The minimum direct gap of TiCoSb (half-Heusler) depends on the biaxial strain in the (001) plane. Which biaxial strain in the (001) plane gives 1.70 eV, within 0.02 eV? PBEsol calculations in VASP 6.6.1 are used to find out. Runs are available only at -1.2, 0, +1.2 and +2.4 %.

At 0 %, the first run gives 1.79 eV. That is too high. One run does not show which way to go. A second run is made at −1.2 %. It gives 1.80 eV. The value moved the wrong way. Going to the other side, at +2.4 %, gives 1.65 eV. A straight line through the two latest runs meets the target at about +1.2 %. At +1.2 %, the nearest setting, the run gives 1.73 eV. No available setting hits 1.70 eV. Between +1.2 % and +2.4 % the result crosses the target, but both ends fall outside the tolerance. Nearest: +1.2 %, 1.73 eV. Straight-line estimate: about +1.6 %.